Finding a target volume per atom among crystals that contain gallium

The target is a volume per atom of 11.2 Å³, with a tolerance of 0.6 Å³. The candidates are 11 crystals that contain gallium. The volume per atom comes from PBE calculations in VASP 6.6.1, one crystal at a time. For all candidates, the mean atomic mass is known in advance. It is listed here.

```
candidate      structure  mean atomic mass (u)
PrGa8Fe4          I4/mmm                 70.93
Al2GaSb2As          P3m1                 73.69
Al2Ga2InSbAs4         Cm                 72.97
Ti4TaAlGa4          C2/m                 67.83
Zn6GaSb            P-6m2                 72.97
Ga2FeCo2            Pmma                 62.63
Ti4Ga2FeCo5         Amm2                 56.79
GaIn4As4P           I4mm                 85.97
Sc7GaN8             R-3m                 31.03
AlGa4In3As8           Pm                 78.11
Al2GaN3             Cmcm                 27.62
```

For crystals that contain gallium, the mean atomic mass and the volume per atom mostly rise together. Earlier results show this. The choice of the next candidate follows it.

The first run is for Zn6GaSb. Its volume per atom is 18.2 Å³. Above the target. The search turns to Ti4Ga2FeCo5, whose mean atomic mass is 56.79 u, a lower value. Its result is 13.0 Å³. This is too high. A crystal with a lower mean atomic mass is next: Sc7GaN8, with 31.03 u. It gives 11.3 Å³. The crystal meets the target. No further candidates are needed.